The aim was to find the pressure at which the lattice parameter a of Fe13Sn3 (Pm-3m) reached 5.8559 Å, within 0.0050 Å. This was answered with PBEsol calculations in VASP. The set of settings was fixed in advance at 0, 2.5, 5 and 10 GPa, so runs could be made at these values only.

The search began at 5 GPa, which gave 5.7989 Å.

The next setting, 0 GPa, was chosen on the side indicated by the fact that pressure usually shortens the lattice parameters, as the value so far was too low. It gave 5.8537 Å.

The value lay within the tolerance, which ended the search.